Among 11 single layers, we look for an effective hole mass of 0.27 mₑ, to within 0.05 mₑ, running rev-vdW-DF2 in VASP 6.6.1 for one candidate after another. Each candidate's minimum direct gap, known from earlier calculations, is shown in the table.

| candidate | minimum direct gap (eV) |
|---|---|
| Ga3In3Te2Se4 | 1.2 |
| BiSbTeSe2 | 1.2 |
| PtMoSnSe6 | 0.5 |
| MoSe2 | 1.5 |
| Mo2SeS3 | 1.7 |
| ZrHfSn2S8 | 1.5 |
| W2SeS3 | 1.8 |
| MgSnO2 | 2.2 |
| AlSe | 2.7 |
| InSe | 1.6 |
| ZrHf2Se6 | 0.6 |

The choice is guided by earlier results for single layers: where the minimum direct gap is larger, the effective hole mass is mostly larger too.

The first candidate is ZrHfSn2S8, and its effective hole mass comes out as 0.36 mₑ. Since the result exceeds the target, Ga3In3Te2Se4 follows, with a smaller minimum direct gap of 1.2 eV, and yields 0.27 mₑ. That matches the target of 0.27 mₑ, so this is the crystal the search was looking for. Total: two runs.